# Matching a target volume per atom in ScGa2InO6 (R3) by varying the strain along [1-100] under uniaxial stress

This search looks for the strain along [1-100] under uniaxial stress that brings the volume per atom of ScGa2InO6 (R3) to 11.133 Å³, with a tolerance of 0.007 Å³, using MACE-MPA-0 calculations run in MACE 0.3.16. The available settings for this search are -3.6, -2.4, -1.2 and 0 %, so the answer has to be taken from these alone.

Starting at -2.4 %, we obtain 11.175 Å³. Because stretching a crystal usually gives it more volume, a result that is too high tells us which side of the range to try next. We therefore choose -3.6 % and obtain 11.128 Å³. This lies within the tolerance, which completes the search.